### Share of Si replaced by Ge and the longitudinal speed of sound of Si (diamond)

This section determines, by Tersoff calculations in LAMMPS 22 Jul 2025, the share of Si replaced by Ge for which the longitudinal speed of sound of Si (diamond) is 7.3 km/s, within 0.2 km/s. No settings other than 0, 25, 62.5, 87.5 and 100 % are accessible to calculation.

A first calculation at 100 % gives a value of 5.4 km/s. The value from the first run was too low, and that run already used an extreme setting. So the search can only go one way. 87.5 % comes next and gives 5.6 km/s. The change was in the right direction but insufficient. Continuing to 62.5 % gives 6.1 km/s. A straight line through the last two runs reaches the target at about 2 %. The nearest available setting, 0 %, gives 8.5 km/s. A linear estimate from the last two runs places the target near 31 %. The closest available setting is 25 %, which gives 7.2 km/s. As this is within the tolerance of the target value, no further runs were made. The search required five runs.